### Setting the density of states near the Fermi level of AlPd (CsCl type) by adjustment of the thickness of a film with (110) faces

Calculations with VASP, using PBEsol, are employed to determine the thickness of a film with (110) faces at which the density of states near the Fermi level of AlPd (CsCl type) equals 0.34 states/eV per atom to within 0.01 states/eV per atom. Calculations are, however, available only at 4.3, 6.5, 8.6 and 10.8 Å, so the answer must be drawn from these settings alone.

At 6.5 Å, the calculation yields 0.42 states/eV per atom.

To learn how the value responds, a second calculation is carried out at 4.3 Å, the first having come out too high. It yields 0.44 states/eV per atom.

Since the previous step led away from the target, the setting is taken to 10.8 Å on the other side, where the result is 0.34 states/eV per atom.

With the target met to within the tolerance, nothing further is required.